### Ti5Sn3 (P6_3/mcm): steering its in-plane stress with the biaxial strain in the (0001) plane

Which biaxial strain in the (0001) plane brings the in-plane stress of Ti5Sn3 (P6_3/mcm) to -7.39 GPa, give or take 0.60 GPa? Runs with PET-OMat-S in UPET settle it. The available runs cover -2.4, -1.2, +1.2 and +2.4 % and nothing in between.

At -1.2 %, the first calculation yields -3.29 GPa. It is known that more stretching needs more tensile stress. With the current value too high, the search moves to -2.4 % and obtains -6.97 GPa. The value meets the target of -7.39 GPa within the tolerance. The search is complete after two runs.